Among 12 crystals of three elements, one with a Young's modulus of 89.50 GPa (tolerance 2.00 GPa) is sought. Each candidate is calculated separately, Stillinger-Weber in LAMMPS 22 Jul 2025. Each candidate's mean nearest-neighbour distance is already known from earlier calculations, as listed below.

```
candidate,mean nearest-neighbour distance (Å)
Hg5Te2Se3 (R3m),2.6657
Zn3CdSe4 (P3m1),2.4683
Zn5HgTe6 (P3m1),2.6503
Zn3Te2Se (P6_3mc),2.5470
Hg4Te3Se (P-43m),2.7087
Zn4HgTe5 (R3m),2.6523
Zn6Te5Se (P-4m2),2.6003
Zn2SeS (R3m),2.3827
Hg5Te4Se (Imm2),2.7329
ZnCd3Se4 (Pc),2.5391
Hg5Te4S (Imm2),2.6918
Zn4Te3Se (R3m),2.5676
```

For crystals of three elements, earlier results link mean nearest-neighbour distance and Young's modulus: where the mean nearest-neighbour distance is larger, the Young's modulus is mostly lower. This sets the order of the search.

The search starts at ZnCd3Se4, which gives a Young's modulus of 79.47 GPa. The result is too low. Moving to a smaller mean nearest-neighbour distance, Zn3CdSe4 at 2.4683 Å gives 76.16 GPa. The rule of thumb fails for Zn3CdSe4: its result moved away from the target. So mean nearest-neighbour distance is not the only factor. The search goes on. To bring the value up, Zn2SeS is chosen for its smaller mean nearest-neighbour distance (2.3827 Å). Result: 90.50 GPa. This crystal is the one that was looked for, and the search ends.